## Which of the crystals that contain hafnium has the desired band gap?

Among 8 crystals that contain hafnium, the search is for a crystal with a band gap of 2.72 eV, allowing 0.10 eV. Each candidate's band gap is computed in turn with PBE in GPAW. Before these calculations, the structures were relaxed with a different method, PBEsol.

Each candidate's mean atomic mass is known from the outset and appears in the table below.

```
candidate	structure	mean atomic mass (u)
KLaHf2O6	Pmm2	63.1
ZrHf	WC type	134.9
ZrHf2TiNb2N6	C2	63.8
Hf2Ag	I4/mmm	155.0
HfSi3O8	C2/m	32.6
Hf2GeN4	P2_1/m	69.4
HfZnO2F2	R3m	52.3
Hf2SiGeO8	Cmm2	48.8
```

Earlier results for crystals that contain hafnium show that those with a higher mean atomic mass mostly have a smaller band gap, and this guides the choice among the candidates.

Beginning with Hf2Ag, the band gap is found to be 0.00 eV. The result falls short of the target, and the search turns to a lower mean atomic mass. The choice is Hf2GeN4, at 69.4 u, which yields 1.52 eV. The last result lies below the target, which points to a crystal with a lower mean atomic mass. HfSi3O8, at 32.6 u, produces 3.51 eV. A linear estimate from the last two results gives a mean atomic mass of about 47.2 u. Hf2SiGeO8 is nearest among those left. Its mean atomic mass is 48.8 u, and it gives 2.66 eV. This crystal fulfils the requirement, and no further candidates need to be examined.